Calculations with PBEsol in GPAW are used to find the biaxial strain in the (001) plane at which the volume per atom of Mn6SiSnC2 (P4/mmm) comes to 11.229 Å³, within 0.030 Å³. Only the settings -1.2, 0, +1.2 and +2.4 % are available for runs.

A first run is made at 0 %. It gives 10.841 Å³.

It is known that stretching a crystal usually gives it more volume. As the value obtained so far is too low, the search moves to +2.4 %, and the result there is 11.239 Å³. The target, 11.229 Å³, is reached within the tolerance, so the search ends.